Target: a shear modulus of 73 GPa, with a tolerance of 3 GPa, from a pool of 12 crystals of two elements. We calculate candidates one by one with PBEsol in the unnamed plane-wave code. Earlier calculations provide the mean nearest-neighbour distance for every candidate, listed in the following table.

| candidate | mean nearest-neighbour distance (Å) |
|---|---|
| GaCo (CsCl type) | 2.459 |
| MoH2 (fluorite) | 1.892 |
| Hf2C (CdI2 type) | 2.257 |
| AgMo3 (Cu3Au type) | 2.791 |
| CrNi4 (I4/m) | 2.432 |
| Nb8Au (I4/mmm) | 2.810 |
| CdTe (zinc blende) | 2.810 |
| Pd3Se2 (R32) | 2.514 |
| CaCd2 (P6_3/mmc) | 3.064 |
| ScN (P6_3/mmc) | 2.131 |
| BiSb7 (R3m) | 2.931 |
| AlAg (R-3m) | 2.768 |

In earlier results for crystals of two elements, the shear modulus was mostly lower where the mean nearest-neighbour distance was larger. This tells us which candidate to try next. Starting with CdTe, we get 14 GPa. That is too low, so the next pick has a smaller mean nearest-neighbour distance: Hf2C, at 2.257 Å. It gives 69 GPa. A linear estimate through the last two points suggests a mean nearest-neighbour distance near 2.217 Å. ScN, with 2.131 Å, is the nearest candidate left, and it gives 71 GPa. That is close enough to 73 GPa. This crystal is the answer, and the search took three runs.